Finding a crystal with a target lattice parameter a among crystals of space group R3 that contain oxygen

Among 8 crystals of space group R3 that contain oxygen, I look for a lattice parameter a of 5.43 Å within 0.03 Å. Each candidate is calculated in turn with PBEsol+D3(BJ) in SIESTA. Each candidate's mean atomic mass is known in advance, as listed in the following table.

| candidate | mean atomic mass (u) |
|---|---|
| NaLiBi2O6 | 54.39 |
| LiAgBi2O6 | 62.88 |
| LuAl3O6 | 35.19 |
| GaIn3O6 | 51.02 |
| KLiBi2O6 | 56.00 |
| Ga3InO6 | 42.00 |
| Al3InO6 | 29.18 |
| Al3GaO6 | 24.67 |

For crystals of space group R3 that contain oxygen, earlier results indicate that the lattice parameter a is mostly larger where the mean atomic mass is higher. This guides my choice.

The first candidate is Al3GaO6, for which I obtain 4.84 Å.

Too low. A crystal with a higher mean atomic mass comes next, namely GaIn3O6 at 51.02 u, which gives 5.41 Å.

The calculation for GaIn3O6 gives 5.41 Å and thus meets the target. In total, I needed two runs.